# Search among films that contain bismuth for a target band gap

The question addressed was which of 13 films that contain bismuth would have a band gap of 2.903 eV with a tolerance of 0.100 eV. Calculations with r2SCAN in VASP were performed on one candidate at a time.

Values of the mean nearest-neighbour distance for each candidate were available from earlier calculations and are listed in the following table.

```
candidate,crystal structure,film,mean nearest-neighbour distance (Å)
Ba2Bi(100),I4/mmm,5.2 Å,3.521
Al2GaBi3(010),Imm2,13.5 Å,2.747
Ca4Bi2O(100),I4/mmm,11.8 Å,2.698
GaNiIrBi(100),Pmn2_1,3.9 Å,2.418
Ni2BiAs(11-20),P-6m2,5.7 Å,2.414
TiCoBi(110),half-Heusler,4.2 Å,2.292
BiPO4(100),Cmcm,10.5 Å,1.673
NaBiF4(11-20),R-3m,4.0 Å,2.197
Ge2BiSbTe5(010),Cm,9.1 Å,2.784
Al2InBi2As(010),Cm,8.9 Å,2.584
LaBi(001),rock salt,19.7 Å,3.297
SrPd2BiP(110),I4mm,4.4 Å,2.529
Na3BiO4(010),P2/c,13.4 Å,2.183
```

For films that contain bismuth, previous results indicated that the mean nearest-neighbour distance and the band gap mostly moved in opposite directions, those with a larger mean nearest-neighbour distance having a smaller band gap. This informed the selection. The first candidate was Ca4Bi2O(100), whose band gap came out as 0.000 eV. As the value fell short of the target, the next candidate was BiPO4(100), whose mean nearest-neighbour distance was smaller at 1.673 Å. The result was 3.688 eV. As the value exceeded the target, the next candidate was Na3BiO4(010), whose mean nearest-neighbour distance was larger at 2.183 Å. The result was 1.476 eV. After three runs, the search was closed without a result. The rule that guided it, applied to the values already obtained, called for a mean nearest-neighbour distance between 1.673 Å and 2.183 Å. No candidate that remained untried fell within these bounds, and the nearest value found was 3.688 eV, for BiPO4(100).